To identify which of 12 crystals of space group Cm has an estimated Vickers hardness of 3.23 GPa, within 0.10 GPa, candidates are calculated singly with MACE-MPA-0+D3(BJ) in MACE. For each candidate, the bulk modulus from previous calculations is given in the table below.

| candidate | bulk modulus (GPa) |
|---|---|
| Al6SbAs2P3 | 90.97 |
| In6SbAs4P | 57.26 |
| Ga2In4Sb3P3 | 57.25 |
| Al6GaP7 | 99.16 |
| Al3Ga3SbAs5 | 74.68 |
| Al5GaAs4P2 | 91.14 |
| Al6Sb5P | 63.22 |
| Si7SnC8 | 210.67 |
| AlGa3In2Sb2As4 | 59.19 |
| GaIn4Sb2As3 | 51.25 |
| Ga3In2As5 | 62.24 |
| In3AsPN | 76.16 |

As a guide, earlier data on crystals of space group Cm show that the estimated Vickers hardness is mostly higher for those whose bulk modulus is higher.

First, In3AsPN is calculated. Its estimated Vickers hardness is 3.97 GPa. Since the value exceeds the target, a crystal with a lower bulk modulus is chosen next. This is Al6Sb5P, at 63.22 GPa, which gives 4.11 GPa. The result for Al6Sb5P moved away from the target, contrary to the working rule, so the bulk modulus does not determine the outcome alone. The search continues. With the result too high, the search turns to a lower bulk modulus. In6SbAs4P, with 57.26 GPa, gives 3.28 GPa. This lies inside the tolerance, which identifies this crystal as the one sought.